The band gap of AlGaIn2S6 (R3) is to be brought to 2.18 eV, within 0.02 eV, by choosing the pressure. TASK calculations in GPAW are used. The crystal structures had been relaxed with PBE before these calculations. Runs can be made at 0, 1, 2 and 4 GPa only.

The search starts at 0 GPa. This gives 1.98 eV. A result that is too low at an extreme setting leaves settings on one side only. The search therefore continued with 1 GPa. This run gave 2.08 eV. By a linear estimate, the target lies at about 2.0 GPa. The run is made at 2 GPa, the nearest possible setting. It yields 2.18 eV. The value is within the tolerance of the target, so the search stopped.